**Which share of Hg replaced by Ag brings Li3Hg (Fm-3m) to the wanted lattice parameter a?**

At which share of Hg replaced by Ag does the lattice parameter a of Li3Hg (Fm-3m) come to 6.4580 Å, within 0.0040 Å? We run PBE calculations in VASP to find out. We restrict the search to 0, 25, 50, 75 and 100 %, since the setup allows runs at these settings only.

The first result is 6.5168 Å, at 25 %. Since the value is too high and one point gives no direction, we make a second run at 75 %. It yields 6.4687 Å.

We move in the right direction but fall short, so the next run is at 100 %, further on. It yields 6.4463 Å. Between 75 % and 100 %, which sit next to each other among the available settings, the result crosses 6.4580 Å without either run landing within the tolerance. The search reports 75 % as the closest, at 6.4687 Å. Linear interpolation gives about 87 %.